## Crystals of space group Amm2 that contain tin screened for a target transverse speed of sound

This search covers 12 crystals of space group Amm2 that contain tin. The goal is a transverse speed of sound of 1.4 km/s, within 0.1 km/s. Candidates are calculated one at a time with SevenNet-0 in SevenNet. The table below lists the candidates with their known mean atomic mass.

```
candidate    mean atomic mass (u)
NiCu2Sn                      76.1
LiNi3Cu3Sn                   61.5
KTiSn2O6                     42.0
Al4SiSnO10                   25.9
SrCa5GeSnO2                  51.1
MgSiSnO5                     31.4
CdSnP2                       73.3
Sr5CaGeSnO2                  70.2
MgGeSnO5                     37.0
MgZnSn4O10                   45.3
AuPd5Sn2                    120.8
Cu2AgSn                      88.4
```

Earlier data on crystals of space group Amm2 that contain tin help here. In these, the transverse speed of sound is mostly lower where the mean atomic mass is higher. This tells us which candidate to try.

LiNi3Cu3Sn is calculated first. Its transverse speed of sound is 2.1 km/s. Too high. We move to a higher mean atomic mass and choose NiCu2Sn (76.1 u). The result is 1.7 km/s. By a straight line through the last two results, we need a mean atomic mass of about 87.0 u. Cu2AgSn has 88.4 u, the nearest value left. Its result is 1.4 km/s. This is the crystal we were looking for. The search stops here.